## Pressure as a means to set the band gap of AlB3N4 (P-6m2)

The aim here is to find the pressure that gives AlB3N4 (P-6m2) a band gap of 4.16 eV, within 0.07 eV. All runs use G0W0@PBEsol, in VASP. Before these calculations, the structures were relaxed with r2SCAN+D3(BJ). The calculations cover only the settings 0, 2, 4 and 6 GPa.

The search starts at 4 GPa. This gives 3.74 eV. This is too low. One run does not show which way to go. So a second run is made at 2 GPa. It gives 3.98 eV. By a linear estimate from the last two runs, the target lies at about 0.5 GPa. The next run is at 0 GPa, the closest setting. It gives 4.33 eV. The search ends without a match. 0 GPa and 2 GPa are adjacent settings, and their results bracket 4.16 eV. Neither is close enough. 0 GPa comes closest, at 4.33 eV. Between the two, a straight line crosses 4.16 eV at about 1.0 GPa.

Every run described so far appears in the table below, in the order in which it was done.

\begin{tabular}{lr}
\hline
pressure (GPa) & band gap (eV) \\
\hline
4 & 3.74 \\
2 & 3.98 \\
0 & 4.33 \\
\hline
\end{tabular}